**Searching crystals of space group Imm2 for a chosen effective hole mass**

One by one, 11 crystals of space group Imm2 are calculated with LDA in CP2K, with the goal of finding an effective hole mass of 0.448 mₑ within 0.020 mₑ. The structures used here had previously been relaxed with PBEsol.

The minimum direct gap of every candidate is already known from earlier calculations and is collected below.

```
candidate,minimum direct gap (eV)
Si4GeSn,0.331
Zn3CdHgSe5,0.308
AlGaInN3,1.046
Mg2Hg3Te5,0.315
Al4GaP5,1.530
AlGa2In2N5,0.927
Zn6CdO7,0.332
Si2GeSn3N8,1.019
Al4InAs2P3,1.289
AlGaInAs3,0.321
ScAlInN3,2.022
```

Earlier results for crystals of space group Imm2 show that those with a larger minimum direct gap mostly have a larger effective hole mass. This trend guides the choice among the candidates.

For Al4InAs2P3, the first candidate, the calculated effective hole mass is 0.278 mₑ. As the value is too low, the next candidate should have a larger minimum direct gap. For Al4GaP5, with 1.530 eV, the calculation gives 0.306 mₑ. Being below the target, this result leads us to ScAlInN3, which has a larger minimum direct gap of 2.022 eV. The calculation returns 0.525 mₑ. After three runs, the search closes without finding the crystal it was looking for. Judging from the results and the guiding rule, that crystal should have a minimum direct gap somewhere between 1.530 eV and 2.022 eV, yet no remaining candidate lies in this interval. The nearest value obtained was 0.525 mₑ, for ScAlInN3.